The question for Rb2Pd3Te4 (Fddd) is which share of Rb replaced by K puts its lattice parameter b at 11.62 Å, allowing 0.02 Å either way. We find out with MACE-MPA-0 calculations in MACE. Only the settings 0, 25, 50, 75 and 100 % were available for the calculations.

The search begins at 25 %, with a result of 11.80 Å. The value is above the target. With only one run we cannot tell which direction helps, so we try 0 % as well, which gives 11.90 Å. A linear estimate from the last two runs puts the target near 70 %, so we run at 75 %, the closest setting available, and get 11.63 Å. With this result inside the tolerance, we can stop the search.